Finding the biaxial strain in the (001) plane that gave Si3GeO8 (Cmmm) a set minimum direct gap

Task: find the biaxial strain in the (001) plane at which the minimum direct gap of Si3GeO8 (Cmmm) reached 3.69 eV, within 0.03 eV. Calculations were run with PBEsol in GPAW 26.7.0. Only the settings -1.5, 0, +1.5 and +3 % were available for runs.

First run at 0 %: 3.85 eV. Since the value was too high and one run gave no direction, the next run was placed at +1.5 %. Result: 3.68 eV. That met the target within the tolerance. The search was closed after two runs. For exactly 3.69 eV, interpolation between the runs gave a setting of about +1.41 %.